Which of 11 crystals that contain copper has a mean nearest-neighbour distance of 2.581 Å? A deviation of up to 0.010 Å is accepted. The mean nearest-neighbour distance is computed with PBEsol in VASP, for one crystal after another. The search uses the known mean atomic mass of each candidate, given below.

\begin{tabular}{lrr}
\hline
candidate & structure & mean atomic mass (u) \\
\hline
Co4NiCu2Pt & P2/m & 77.07 \\
NbCu & I4\_1/amd & 78.23 \\
Cu3TeSe & Pmm2 & 79.44 \\
Zn2GaCuTe4 & I-42m & 96.80 \\
Mn2CuAgAs2 & P-4m2 & 71.86 \\
Cu4TeSeS2 & P3m1 & 65.61 \\
Ba2CuBrO2 & R-3m & 75.02 \\
ZrNi4Cu & F-43m & 64.92 \\
In2CuAg5 & Pmm2 & 104.07 \\
ZnCu2SnSe2S2 & P1 & 66.66 \\
ZnCu2SnTe3S & P1 & 90.76 \\
\hline
\end{tabular}

The choice of candidates is guided by earlier results for crystals that contain copper. In these, the mean nearest-neighbour distance is mostly larger when the mean atomic mass is higher. The first calculation is for Co4NiCu2Pt. The mean nearest-neighbour distance is 2.475 Å. Since the value is too low, the next crystal needs a higher mean atomic mass. ZnCu2SnTe3S has a mean atomic mass of 90.76 u. Its calculated value is 2.413 Å. For ZnCu2SnTe3S, the value went the wrong way. The mean atomic mass alone does not determine the result. The search goes on. Since the value is too low, the next crystal needs a higher mean atomic mass. In2CuAg5 has a mean atomic mass of 104.07 u. Its calculated value is 2.845 Å. A linear estimate from the last two results points to a mean atomic mass of about 95.94 u. The closest remaining candidate is Zn2GaCuTe4, with 96.80 u. Its result is 2.580 Å. This crystal is the one that was looked for. The search ends here.